## Screening crystals that contain copper for a wanted value of Drude plasma energy

Here I look among 10 crystals that contain copper for one with a Drude plasma energy of 6.961 eV within 0.100 eV, calculating each candidate in turn with r2SCAN in the unnamed plane-wave code. I took the crystal structures from earlier relaxations with PBEsol. From earlier calculations, the candidates have the following Fermi velocities.

| candidate | structure | mean Fermi velocity (×10⁵ m/s) |
|---|---|---|
| NiCu3 | P-6m2 | 5.7 |
| AlCu3 | Fm-3m | 12.3 |
| Ti2CuRh | P4mm | 2.8 |
| CuS | NiAs type | 4.7 |
| Al2CuAg | Pmm2 | 8.8 |
| Ti2InCu | I4/mmm | 3.6 |
| AlNiCu | I4mm | 6.8 |
| CuAg2Ru | P3m1 | 4.3 |
| Ti2CuRu | P4mm | 2.9 |
| NiCu2Pt | F-43m | 2.7 |

In earlier results for crystals that contain copper, the Drude plasma energy is mostly higher when the Fermi velocity is higher. This tells me which candidate to try.

First I calculate NiCu2Pt: 5.057 eV.

Too low. I move to a higher Fermi velocity and choose AlNiCu (6.8 ×10⁵ m/s), which gives 6.956 eV.

The result is within the tolerance, so this is the crystal I wanted.